## Locating a chosen volume per atom within crystals that contain cadmium

Which of 10 crystals that contain cadmium has a volume per atom of 35.5 Å³, within 0.5 Å³? To answer this, I calculated the volume per atom of one candidate after another with PBEsol in VASP. The mean atomic mass of each candidate is already known and is listed in the following table.

| candidate | structure | mean atomic mass (u) |
|---|---|---|
| Zn2Be3Cd2S7 | R3m | 43.4 |
| Mg3CdTe4 | Amm2 | 87.0 |
| ZnCdSi | Fmmm | 68.6 |
| Cd5SeS4 | I-4m2 | 76.9 |
| Mg3ZnCd2Se6 | P1 | 69.7 |
| MgCdCu4 | I-4m2 | 65.1 |
| Mg3Cd5 | P3m1 | 79.4 |
| CdSn2Pb3TeSe5 | Cmmm | 124.5 |
| MgZnCd2O4 | P3m1 | 47.3 |
| Mg4ZnCdO6 | P2/m | 30.9 |

To choose among the candidates, I relied on earlier results for crystals that contain cadmium: in these, the volume per atom is mostly larger where the mean atomic mass is higher.

The first candidate is Mg3ZnCd2Se6, whose volume per atom comes out as 26.2 Å³. To raise the result, I turned to Mg3CdTe4, which has a higher mean atomic mass of 87.0 u. Its result is 35.2 Å³. The search therefore ends here, with this crystal as the one sought.